Search among crystals that contain cobalt for a specified mean nearest-neighbour distance

The aim is to identify, among 11 crystals that contain cobalt, one whose mean nearest-neighbour distance equals 2.347 Å within 0.020 Å. Each candidate is calculated separately in VASP 6.6.1 using PBE. The values of the mean atomic mass, known beforehand for all candidates, are given in the table below.

| candidate | structure | mean atomic mass (u) |
|---|---|---|
| Co3BiO8 | R-3m | 42.8 |
| SrCaCo2O4 | P4/mmm | 38.7 |
| Ta2Co3Ag | R-3m | 107.8 |
| FeCoB | Amm2 | 41.9 |
| CoNi2Mo | F-43m | 68.1 |
| CoAuSi4 | R-3m | 61.4 |
| AlGaCoRu | P4mm | 64.2 |
| TiCoAuMo | P4mm | 99.9 |
| Co3W3Si2Ge | P-6 | 95.2 |
| ZrCoP | half-Heusler | 60.4 |
| Li2FeCoP2 | P-4m2 | 31.8 |

Among crystals that contain cobalt, earlier results indicate that a higher mean atomic mass mostly goes with a larger mean nearest-neighbour distance. The choice of candidates follows this trend.

Ta2Co3Ag is taken as the starting candidate, and its mean nearest-neighbour distance is found to be 2.579 Å.

Too high, so CoNi2Mo is tried next, with a lower mean atomic mass of 68.1 u. Its result is 2.498 Å.

That is too high, so the next candidate has a lower mean atomic mass: Co3BiO8, at 42.8 u. It gives 1.914 Å.

Linear estimation from the two latest results points to a mean atomic mass near 61.6 u. The remaining candidate closest to this is CoAuSi4 (61.4 u), for which the result is 2.357 Å.

This lies within the tolerance around the target of 2.347 Å, so this crystal is the one sought. The search required four runs.